We're looking among 12 crystals of space group P3m1 for one with an effective electron mass of 1.136 mₑ, to within 0.030 mₑ. We work through them one by one, using WC in FLEUR. All structures had already been relaxed with PBEsol before these calculations.

For each candidate, the band gap is already known from earlier calculations, as shown in the table.

| candidate | band gap (eV) |
|---|---|
| YScN2 | 1.2 |
| CaHfS3 | 1.1 |
| GaBPN | 0.4 |
| InBN2 | 0.8 |
| LaLuO3 | 4.0 |
| ScAl3N4 | 3.0 |
| SrHfS3 | 1.3 |
| Ca2BiCl | 1.0 |
| Al3AsP2 | 1.2 |
| BaHfS3 | 1.4 |
| MgZnHgS3 | 0.8 |
| Si3PbC4 | 0.4 |

So to pick the next candidate, we lean on what earlier results show for crystals of space group P3m1: those with a larger band gap mostly have a larger effective electron mass.

1. Our first calculation is for BaHfS3, and it gives 0.799 mₑ.
2. Too low. Next is ScAl3N4, whose band gap is larger at 3.0 eV, and it gives 0.933 mₑ.
3. Since the result is below the target, we pick LaLuO3 with its larger band gap of 4.0 eV. That gives 1.129 mₑ.

We can stop here. LaLuO3 has 1.129 mₑ, which meets the target of 1.136 mₑ, after three runs.